## Matching a chosen minimum direct gap within crystals that contain nitrogen

One at a time, 13 crystals that contain nitrogen are calculated with LDA in CP2K until one has a minimum direct gap of 2.076 eV, within 0.070 eV. The structures used here were relaxed in advance at the r2SCAN level. The table lists the mean atomic mass of each candidate, which is already known.

```
candidate    structure  mean atomic mass (u)
Sc2AlBN4            Pm                    23
Sc2Al3In2N7        R3m                    36
Sc5BN6            P3m1                    27
Sc4AlInN6         C2/m                    34
Y6ScGaN8          P2/m                    48
AlGa3P2N2           Cm                    41
Y3Al3Ga2N8          Pm                    37
YSc2GaN4          Cmmm                    38
ScB4N5             R3m                    16
AlGa2In2N5       I-4m2                    47
Si2GeSn3N8          Pm                    43
Sc3AlN4           C2/m                    27
YSc4In3N8           Pm                    45
```

Earlier results suggest a rule for crystals that contain nitrogen. Those with a higher mean atomic mass mostly show a smaller minimum direct gap, and the next candidate is picked accordingly.

1. Sc2AlBN4 is calculated first and gives 0.376 eV.
2. Below the target, so the search moves to a lower mean atomic mass. ScB4N5, with 16 u, gives 2.031 eV.

This crystal is the one sought. The search is complete after two runs.